The aim was to find which of 11 crystals of space group P2_1/c has a bulk modulus of 218 GPa, within 5 GPa. Candidates were calculated one after another using PET-OMAD-S in UPET 0.3.1.

The following table reports, for each candidate, the volume per atom obtained in earlier calculations.

\begin{tabular}{lr}
\hline
candidate & volume per atom (Å³) \\
\hline
CaMgTe4 & 31.41 \\
MgBeS4 & 15.98 \\
ZrSnO4 & 11.37 \\
SrMgTe4 & 33.05 \\
ZrSe2 & 22.43 \\
MgBeTe4 & 25.21 \\
PdPtAs4 & 17.93 \\
TaInSe2S2 & 21.14 \\
Ca2ZnWO6 & 11.56 \\
Pt5S4 & 16.43 \\
MgBeSe4 & 19.20 \\
\hline
\end{tabular}

Among crystals of space group P2_1/c, a larger volume per atom mostly goes with a lower bulk modulus, according to earlier results. We use this to guide the search. For the first candidate, Ca2ZnWO6, the bulk modulus came out as 149 GPa. To raise the result, the next candidate needed a smaller volume per atom. ZrSnO4, with 11.37 Å³, gave 220 GPa. It is therefore the crystal that was looked for. The search required two runs.